At what pressure does the minimum direct gap of LuAl2BiO6 (P4/mmm) come to 4.732 eV, within 0.010 eV? Calculations with HSE06@PBE in GPAW provide the answer. The geometry of each crystal comes from a prior relaxation with PBE. Only a fixed set of settings could be run, namely 0, 2.5, 5, 7.5 and 10 GPa.

The starting point was 0 GPa, where the value came out as 4.544 eV. At the extreme setting used first, the result came out too low. This left settings on one side only, and the following run, at 5 GPa, gave 4.668 eV. From a straight line through the previous two runs, I estimated about 7.6 GPa. The nearest setting available was 7.5 GPa, where the value came out as 4.727 eV. The result meets the target of 4.732 eV within the tolerance, which ended the search after three runs.